Adjustment of thickness of a film with (11-20) faces to obtain a prescribed minimum direct gap for Cd2TeSe (P3m1)

For Cd2TeSe (P3m1), the thickness of a film with (11-20) faces is varied until the minimum direct gap comes within 0.05 eV of 2.22 eV, with each setting calculated in GPAW at the PBEsol level. The geometries are those obtained from an earlier relaxation with LDA. Runs are possible at the following settings only: 4.4, 6.6, 8.8 and 11 Å.

At 6.6 Å, a value of 1.76 eV is obtained in the first run. Because a single run gives no indication of how the setting should be changed to raise the value, a second run is performed at 8.8 Å. The result is 1.57 eV. To reverse the last change, which led away from the target, the next run is placed at 4.4 Å. The result is 2.22 eV. The search therefore ends, the target of 2.22 eV having been reached within the tolerance after three runs.